Finding the biaxial strain in the (010) plane that gives Si11Ge5 (Pm) a chosen in-plane stress

At what biaxial strain in the (010) plane does the in-plane stress of Si11Ge5 (Pm) come to −2.0 GPa, within 0.4 GPa? I answered this with Tersoff calculations in LAMMPS 22 Jul 2025. Only a fixed set of settings was available for the calculations, namely -2, -1, +1 and +2 %, so the answer has to be one of these.

Starting at +1 % gives a value of 1.8 GPa.

It is known that more stretching needs more tensile stress. As the result up to this point was too high, this pointed towards −1 %, which gave −1.9 GPa.

Since this is within the tolerance, the search stopped at this point, having taken two runs.